This study searches 10 crystals that contain arsenic for a formation energy of -0.1646 eV/atom within 0.0200 eV/atom. Each candidate is evaluated in turn with PBE+D3(BJ) as implemented in ABINIT.

The candidates and their known values of the mean atomic mass are given in the following table.

```
candidate          mean atomic mass (u)
In2AsP (P-4m2)                    83.88
Al2B2As3P (P-6m2)                 41.42
AsP3 (Cm)                         41.96
SiPbAs2 (R3m)                     96.28
SiAsCl (Ima2)                     46.15
AlB5As6 (P-6m2)                   44.21
AsP (Cmc2_1)                      52.95
InCuAsCl (R3m)                    72.18
SrPbAsI (Pmm2)                   124.16
SbAsTe2S (R3m)                    96.79
```

Among crystals that contain arsenic, previous calculations show that a higher mean atomic mass generally accompanies a lower formation energy. The selection is informed by this correlation.

1. The initial calculation, for AsP3, returns a formation energy of 0.0390 eV/atom.
2. As this exceeds the target, a crystal with a higher mean atomic mass is chosen next: AsP, with 52.95 u, which gives 0.0631 eV/atom.
3. AsP does not follow the expected trend, as its result lies further from the target. Evidently the mean atomic mass is not decisive on its own, and further candidates are calculated. With the value too high, a higher mean atomic mass is sought, and InCuAsCl (72.18 u) is selected. It returns -0.0829 eV/atom.
4. The last two results, joined by a straight line, point to a mean atomic mass of about 82.94 u. Among the candidates left, In2AsP is nearest, with 83.88 u, and gives -0.1727 eV/atom.

This crystal thus satisfies the target, and the search ends after four runs in total.